# Finding the thickness of a film with (11-20) faces that gives GaN (wurtzite) a chosen minimum direct gap

The question here is which thickness of a film with (11-20) faces brings the minimum direct gap of GaN (wurtzite) to 1.73 eV within 0.03 eV. It is answered with PBEsol calculations in the unnamed code. At settings other than 4.8, 8, 11.1 and 14.3 Å, no runs could be done.

A first run at 11.1 Å results in 1.80 eV.

This is too high, and one run does not show which way to go, so a second run is made at 8 Å. It gives 1.72 eV. This meets the target within the tolerance, which ended the search.